Goal: a mean nearest-neighbour distance of 2.6476 Å for Cd4TeSe3 (P3m1), within 0.0010 Å, by adjusting the biaxial strain in the (0001) plane. All runs use PET-OMAD-S in UPET. Only the following settings can be used for a run: -2.4, -1.2, 0 and +1.2 %.

Starting at 0 %, I get 2.6557 Å.

At this point the result was too high. It is known that stretching a crystal usually moves its atoms apart, so the next run used -1.2 % and gave 2.6479 Å. The value is within the tolerance, which completes the search in two runs.